Calculations with PET-OMat-S in UPET are used to find the strain along [0001] under uniaxial stress at which Ga2CS (R3m) has a density of 4.663 g/cm³, to within 0.007 g/cm³. At settings other than -2, -1, 0, +1 and +2 %, no runs could be done.

We start at 0 %, which gives 4.630 g/cm³.

Up to this point the value was too low. It is known that stretching a crystal usually lowers its density, so the search moved to −2 % and obtained 4.697 g/cm³.

From a straight line through the last two runs, the target should be reached near −1.0 %. The run at −1 %, the nearest available setting, gives 4.663 g/cm³.

The difference from the target is within the tolerance, and the search was complete after three runs.